Among 9 crystals of space group Pm-3m, one with a maximum zone-centre phonon frequency without LO shift of 1329 cm⁻¹ to within 10 cm⁻¹ is sought. Each candidate in turn is calculated with r2SCAN in VASP 6.6.1.

Earlier calculations give the mean nearest-neighbour distance of each candidate, as listed below.

<table>
<tr><th>candidate</th><th>mean nearest-neighbour distance (Å)</th></tr>
<tr><td>Rb3TeF</td><td>2.9920</td></tr>
<tr><td>Ca3SiO</td><td>2.5485</td></tr>
<tr><td>Ca3PbO</td><td>2.6276</td></tr>
<tr><td>Ca3GeO</td><td>2.5534</td></tr>
<tr><td>ThB6</td><td>1.8226</td></tr>
<tr><td>Sc3SnB</td><td>2.5194</td></tr>
<tr><td>Ca3SnO</td><td>2.6144</td></tr>
<tr><td>Cu4Br3Cl</td><td>2.6454</td></tr>
<tr><td>Cr3GaO</td><td>2.0642</td></tr>
</table>

The choice of candidates rests on earlier results for crystals of space group Pm-3m: in these, a larger mean nearest-neighbour distance usually comes with a lower maximum zone-centre phonon frequency without LO shift.

The calculation for the first candidate, Rb3TeF, yields 191 cm⁻¹. Since the value is too low, ThB6 is chosen next for its smaller mean nearest-neighbour distance of 1.8226 Å. It yields 1332 cm⁻¹. The value matches 1329 cm⁻¹ within the tolerance, so this is the crystal sought.